The question here is at which biaxial strain in the (001) plane the density of Al3GaSb2P2 (P-4m2) reaches 3.684 g/cm³, within 0.005 g/cm³. We answer it with PBE calculations in CP2K. The available settings are limited to 0, +1, +2 and +3 %.

At 0 %, the first calculation yields 3.759 g/cm³. Our current value is too high, and stretching a crystal usually lowers its density. The search therefore moves to +2 %, which gives 3.687 g/cm³. That is within the tolerance, so the search ends here.